Si2N2O (Cmc2_1) and share of Si replaced by Ru: a step-by-step search for a wanted lattice parameter b

Here we search for the share of Si replaced by Ru that brings the lattice parameter b of Si2N2O (Cmc2_1) to 5.5147 Å, to within 0.0020 Å. Each trial is a calculation with r2SCAN in the unnamed code. Only 0, 6.25, 12.5 and 25 % are available as settings for the runs, and any answer must be chosen from among them.

A first run at 0 % gives us 5.5014 Å. Since the first run sat at the edge of the available settings and its value was too low, all remaining candidates lie on one side. Of these, 12.5 % comes next, and it gives 5.5290 Å.

A linear estimate from the last two runs points to roughly 6.0 %. The nearest setting we can use is 6.25 %, which gives 5.5134 Å. The result lies within the tolerance, which means the search is finished. Reaching 5.5147 Å took three runs.